For CrWSe2S2 (P3m1), which biaxial strain in the (0001) plane brings the maximum zone-centre phonon frequency without LO shift to 477.53 cm⁻¹, within 0.90 cm⁻¹? We calculate it with PBE+D3(BJ), using GPAW 26.7.0. Only -3, -2, -1 and 0 % are possible settings for a run here.

The first calculation is at 0 %, and it gives 457.09 cm⁻¹. The first run used a setting at the end of the range. Its result was too low. Only settings on one side remain. The next run uses −2 %. It gives 475.42 cm⁻¹. We moved toward the target but not far enough. The next run, at −3 %, gives 480.07 cm⁻¹. Between −3 % and −2 %, which are neighbours, the result passes through 477.53 cm⁻¹. Still, neither run is within the tolerance. We report −2 % as the closest, at 475.42 cm⁻¹. A straight line between the two points gives about −2.5 % for the target.